At what pressure does the lattice parameter a of HfSi2GeO8 (Imm2) reach 6.1314 Å, to within 0.0100 Å? This is answered with a series of SevenNet-l3i5 calculations in SevenNet. Runs are possible at 0, 5, 10 and 20 GPa and at no other setting.

The first run, at 0 GPa, gives 6.1913 Å. Because pressure usually shortens the lattice parameters and the current value is too high, the workflow selects 5 GPa as the next setting. It returns 6.1335 Å. This meets the target of 6.1314 Å within the tolerance, which concludes the search.